In this example we want to find the share of Rh replaced by Co at which the lattice parameter a of Rh (fcc) comes to 3.639 Å, within 0.020 Å. We answer this with calculations using MACE-MPA-0 in MACE 0.3.16. Only 0, 25, 50, 75 and 100 % are available as settings for the runs, and any answer must be chosen from among them.

A first run at 25 % gives us 3.791 Å.

This is too high, but from a single run we cannot yet tell which way to go, so we make a second run at 0 %. It gives 3.839 Å.

The step went the wrong way. A run at 50 %, on the opposite side, gives 3.718 Å.

From a linear estimate based on the latest two runs, the target should be reached at about 83 %. We choose 75 % as the nearest setting and obtain 3.632 Å.

This is close enough to 3.639 Å to count as a match, so no further runs are needed. In total we made four runs.